**Adjusting the pressure to obtain the required lattice parameter a in KLiTe2 (P6_3/mmc)**

The aim is to find the pressure at which the lattice parameter a of KLiTe2 (P6_3/mmc) reaches 4.81 Å, to within 0.01 Å. This is answered with PBE calculations in GPAW 26.7.0. Runs may be carried out at 0, 0.5, 1, 1.5 and 2 GPa, and at no other settings.

At 0 GPa, the starting point, the result is 4.96 Å. The value so far is too high. Since pressure usually shortens the lattice parameters, the next setting lies on the side this indicates, and 0.5 GPa gives 4.90 Å. The step helped but fell short, and so 1.5 GPa, beyond it, is tried next. It gives 4.81 Å. The result is within tolerance, which concludes the search.